Step by step: reaching a chosen mean nearest-neighbour distance in Zn3Te2Se (Cmc2_1) by changing the biaxial strain in the (001) plane

We want to find the biaxial strain in the (001) plane at which Zn3Te2Se (Cmc2_1) has a mean nearest-neighbour distance of 2.5734 Å, allowing 0.0020 Å either way. Each run is a calculation with PBE+D3 in SIESTA. Runs are available at 0, +1.5, +3 and +4.5 % and at no other settings.

We start at +1.5 % and get 2.5902 Å. Our current value is too high. Because stretching a crystal usually moves its atoms apart, the next run uses 0 %, and the result is 2.5740 Å. That result is close enough to 2.5734 Å, and we can stop.